**Reaching a chosen density in LiGaC (half-Heusler) by adjusting share of Ga replaced by Al**

Calculations with PET-OMAD-S in UPET are used to determine the share of Ga replaced by Al at which the density of LiGaC (half-Heusler) comes to 2.6 g/cm³, within a tolerance of 0.1 g/cm³. The calculations, however, can only be carried out at 0, 25, 50, 75 and 100 %, and at no other settings.

We begin at 75 %, where the calculation yields 3.2 g/cm³.

The result is too high, but a single run leaves the direction open. A second calculation at 100 % gives 2.6 g/cm³. Since this is within the tolerance, no further runs are needed, and the search ends after two runs.